The share of S replaced by Se is sought at which the lattice parameter b of MoTeS (single layer) comes to 17.571 Å (tolerance 0.030 Å). Method: Stillinger-Weber in LAMMPS. The calculations can be run at 0, 33.3, 66.7 and 100 % and at no other setting.

Start at 0 %, which gives 17.378 Å.

Since the first run, at an end setting, already gave a value that is too low, only one side is left. Next: 66.7 %, giving 17.733 Å.

A linear estimate puts the target at about 36 %, so 33.3 % is next and gives 17.584 Å.

The result is close enough to 17.571 Å, so the search is complete after three runs.